At which strain along [110] under uniaxial stress does the density of TiRu (CsCl type) reach 8.485 g/cm³, give or take 0.008 g/cm³? Calculations with PET-OMat-S in UPET can answer that. Only -2.4, -1.2, 0, +1.2 and +2.4 % are available as settings for the runs.

At +1.2 %, the first calculation comes out at 8.416 g/cm³. With the current value too low, we can use a simple physical fact. Stretching a crystal usually lowers its density. Following this, the search moves to 0 % and obtains 8.459 g/cm³. The last two runs, joined by a straight line, reach the target at roughly −0.7 %. So the next run is at −1.2 %, the nearest setting available, giving 8.500 g/cm³. The search ends without a match. Settings −1.2 % and 0 % sit next to each other and bracket the target of 8.485 g/cm³, but both results miss it by more than the tolerance. Of the two, −1.2 % comes closer, with 8.500 g/cm³. Drawing a straight line between them puts the target at roughly −0.8 %.

For reference, here are all the runs, in the order they were carried out.

```json
[
  {"strain (%)": 1.2, "density (g/cm³)": 8.416},
  {"strain (%)": 0, "density (g/cm³)": 8.459},
  {"strain (%)": -1.2, "density (g/cm³)": 8.500}
]
```